We look for the biaxial strain in the (010) plane that brings the strain normal to the plane of MgZnO2 (Pm) to 2.141 % (tolerance 0.200 %), calculating with PBE in VASP. Keep in mind that runs are restricted to -2, -1, +1 and +2 %.

At +2 %, the result is −1.821 %. The value so far is too low. Since a crystal that is stretched in a plane usually gets thinner across it, the next setting to try is +1 %. It gives −0.950 %. Drawing a straight line through the last two results gives roughly −2.5 %. The nearest setting we can use is −2 %, and it gives 2.123 %. That is within the tolerance, so the search stops here.